Which of 9 crystals that contain aluminium has a density within 0.100 g/cm³ of 6.491 g/cm³? Candidates are calculated one by one with r2SCAN in the unnamed plane-wave code.

Each candidate's mean atomic mass is known beforehand and is given in the table below.

```
candidate       structure  mean atomic mass (u)
AlGaAg2Te4            I-4                 102.9
Al3Hg               P-6m2                  70.4
Mg2AlInP2O10         P2_1                  25.8
Al2In2P3N            Pmm2                  48.8
Ti3Al3CoIr2Ru3       Imm2                  80.9
Al2Co              I4/mmm                  37.6
ScAl6InN8              Cm                  27.1
Al3Ag                Pmmm                  47.2
AlAgS2               P3m1                  49.7
```

The choice is guided by earlier results for crystals that contain aluminium: a higher density is mostly found where the mean atomic mass is higher.

ScAl6InN8 is calculated first and gives 3.924 g/cm³. The value falls short of the target, so the search moves to a higher mean atomic mass. Al3Hg, at 70.4 u, gives 6.529 g/cm³. With this result the target of 6.491 g/cm³ is met, and the search stops after two runs.